The goal is a surface energy of 1.258 J/m² for ZrTiN2 (R-3m), within 0.004 J/m². We vary the thickness of a film with (11-20) faces and calculate with CHGNet 0.3.0 in the chgnet package. Calculations are available only at 4.6, 6.2, 7.7 and 9.3 Å.

A first run at 9.3 Å yields 1.234 J/m².

The search began at an end of the available settings. That result falls short of the target. The next candidate is 7.7 Å, on the only side left. It yields 1.251 J/m².

The value moved the right way but not far enough. Going on to 6.2 Å gives 1.260 J/m².

This is within the tolerance of the target, so the search stops.